Choosing the strain along [110] under uniaxial stress for a set volume per atom in SiO2 (I-42d)

This search looks for the strain along [110] under uniaxial stress that gives SiO2 (I-42d) a volume per atom of 14.619 Å³ ± 0.020 Å³. The runs are made with r2SCAN+D3(BJ) in the unnamed plane-wave code. Results can be obtained at 0, +1, +2 and +3 % only.

A first calculation at 0 % yields 14.469 Å³. So far the value is too low. It is known that stretching a crystal usually gives it more volume. This points to +2 % as the next setting. The result is 14.759 Å³.

The linear estimate from the last two runs is about +1.0 %. The next run uses the nearest available setting, +1 %, and gives 14.613 Å³. This meets the target of 14.619 Å³. The search took three runs.